# Determination of the biaxial strain in the (001) plane at which Mg2As2O7 (C2/m) attains a prescribed mean nearest-neighbour distance

Calculations with PBE, performed with VASP 6.6.1, are used to establish at which biaxial strain in the (001) plane the mean nearest-neighbour distance of Mg2As2O7 (C2/m) comes to 1.7826 Å within 0.0005 Å. The settings open to calculation are restricted to -2, -1, 0, +1 and +2 %.

The starting point is -2 %, for which 1.7717 Å is found. The value obtained so far is too low. Since stretching a crystal usually moves its atoms apart, the next run is made at 0 %, which gives 1.7768 Å. From a straight line through the two most recent results, the target is expected at about +2.3 %. At +2 %, the closest setting available, 1.7823 Å is obtained. This is within the tolerance, and the search ends.